The target is an in-plane stress of 9.0 GPa for TaV3O8 (Cmmm), with a tolerance of 1.0 GPa. We vary the biaxial strain in the (100) plane and calculate each setting with PBEsol in VASP 6.6.1. Only the settings -1.6, -0.8, +0.8 and +1.6 % can be computed, and the search is restricted to these values.

The search begins at -1.6 %, with a result of -10.7 GPa. The result so far is too low, and more stretching needs more tensile stress. On that basis the search continues with -0.8 %, which returns -5.1 GPa. The last step went the right way but not far enough, so we go on to +0.8 %. It gives 4.6 GPa. Drawing a straight line through the last two results, we expect the target at about +1.53 %. The nearest setting we can use is +1.6 %, and it gives 8.8 GPa. That is close enough to the target of 9.0 GPa, and the search stops after four runs.